# Which of the crystals that contain vanadium has the wanted formation energy

This entry searches 13 crystals that contain vanadium for one with a formation energy of -1.21 eV/atom, within 0.10 eV/atom. Candidates are calculated one by one with PBEsol in VASP. Mean nearest-neighbour distance for each candidate, from earlier calculations:

| candidate | structure | mean nearest-neighbour distance (Å) |
|---|---|---|
| HfNbV2O8 | Pmmm | 1.9641 |
| VNi2Ir3SiGe2 | Pm | 2.3618 |
| K2TaVO6 | P4/mmm | 2.0752 |
| Na2SrV4O12 | P4/nbm | 1.8099 |
| VGe2Sb | R3m | 2.5708 |
| Zr4VC5 | R-3m | 2.2710 |
| LuYV2O8 | I-4 | 1.8253 |
| VCoAs2 | Pmn2_1 | 2.3899 |
| VMo3Si4Ge4 | Imm2 | 2.6020 |
| Li2NbVO6 | P4/m | 1.9657 |
| NbVN2 | P4/mmm | 2.1175 |
| ZrV4N5 | Immm | 2.0286 |
| VMnO4 | Cmmm | 1.8838 |

Among crystals that contain vanadium, those with a larger mean nearest-neighbour distance mostly have a higher formation energy. The search uses this.

1. The first candidate is VNi2Ir3SiGe2. Its formation energy is -0.27 eV/atom.
2. Above the target. A smaller mean nearest-neighbour distance is needed, so NbVN2 comes next, with 2.1175 Å. Its result is -1.16 eV/atom.

That matches -1.21 eV/atom. Search done after two runs.